Take LaAlO3 (R-3c). Which shear strain between [1-100] and [11-20] gives it a band gap of 3.958 eV, to within 0.020 eV? We'll find out by running PBEsol in VASP. Runs are possible at 0, +1.2, +2.4 and +3.6 %. That's the full list.

Let's begin at +3.6 %. We get 3.611 eV.
The first run used the extreme setting. Its value came out too low. That leaves one direction. We try +2.4 % and get 3.637 eV.
We're closer, but not there yet. Keep going, to +1.2 %. That gives 3.697 eV.
Still short of the target. We go further, to 0 %. There it's 3.948 eV.
That is close enough to 3.958 eV. The search is done after four runs.